### Worked problem: a target defect formation energy among hydrogen interstitials in crystals that contain nitrogen

Question: which of the 13 hydrogen interstitials in crystals that contain nitrogen reaches a defect formation energy of -0.59 eV, within 0.06 eV? It is answered by calculating one candidate at a time with PBE in Quantum ESPRESSO 7.5.

From earlier calculations, the candidates have the maximum shifts of a host atom shown in the table.

<table>
<tr><th>candidate</th><th>crystal structure</th><th>defect</th><th>max. shift of a host atom (Å)</th></tr>
<tr><td>ZrTiN2</td><td>P4/mmm</td><td>H interstitial, cell of 33 atoms</td><td>0.2</td></tr>
<tr><td>NbMoN2</td><td>P6_3/mmc</td><td>H interstitial, cell of 33 atoms</td><td>0.1</td></tr>
<tr><td>Zr3HfCN3</td><td>R3m</td><td>H interstitial, cell of 33 atoms</td><td>0.1</td></tr>
<tr><td>TiVCN</td><td>R3m</td><td>H interstitial, cell of 29 atoms</td><td>0.2</td></tr>
<tr><td>Zr2HfCN2</td><td>P3m1</td><td>H interstitial, cell of 25 atoms</td><td>0.1</td></tr>
<tr><td>YN</td><td>rock salt</td><td>H interstitial, cell of 33 atoms</td><td>0.1</td></tr>
<tr><td>Ti2AlN</td><td>P6_3/mmc</td><td>H interstitial, cell of 33 atoms</td><td>0.1</td></tr>
<tr><td>GaN</td><td>zinc blende</td><td>H interstitial, cell of 33 atoms</td><td>0.3</td></tr>
<tr><td>Ti2N</td><td>I4_1/amd</td><td>H interstitial, cell of 31 atoms</td><td>0.0</td></tr>
<tr><td>ZrHfN2</td><td>P-6m2</td><td>H interstitial, cell of 37 atoms</td><td>0.1</td></tr>
<tr><td>NbN</td><td>NiAs type</td><td>H interstitial, cell of 37 atoms</td><td>0.1</td></tr>
<tr><td>Al6P5N</td><td>P31m</td><td>H interstitial, cell of 37 atoms</td><td>0.2</td></tr>
<tr><td>ZrN</td><td>rock salt</td><td>H interstitial, cell of 33 atoms</td><td>0.1</td></tr>
</table>

Guide for the choice: in earlier results for hydrogen interstitials in crystals that contain nitrogen, the defect formation energy is mostly higher where the maximum shift of a host atom is larger.

Starting with the H interstitial in GaN, the result is 2.75 eV. Too high. Next is the H interstitial in Ti2N, chosen for its smaller maximum shift of a host atom of 0.0 Å, and it gives -0.58 eV. Since this result meets the target within the tolerance, this crystal is the answer.